I looked for a crystal among 8 crystals of four elements whose band gap is 4.691 eV, allowing 0.200 eV either way, using HSE06 in VASP 6.6.1 on one candidate at a time. The crystal structures were relaxed beforehand with r2SCAN, not with the method used here. The candidates and their mean atomic masses, which are already known:

```
candidate	mean atomic mass (u)
ZnCu2SiTe4 (Aem2)	91.4
Ag2BiSbO4 (C2)	76.3
Ba2LaTaO6 (Fm-3m)	69.1
GeBi2Te2S2 (Cm)	115.7
GaInSbN (Pmm2)	80.1
Ga2InSbP2 (Imm2)	73.0
ZrHfTi2O8 (P422)	41.1
TaFePb2O6 (Pmm2)	74.7
```

The choice is guided by earlier results for crystals of four elements, where a higher mean atomic mass has mostly come with a smaller band gap.

I start with Ag2BiSbO4, which gives 2.058 eV. That is too low, so I take a crystal with a lower mean atomic mass: ZrHfTi2O8, with 41.1 u. It gives 4.605 eV. This is the crystal I was looking for.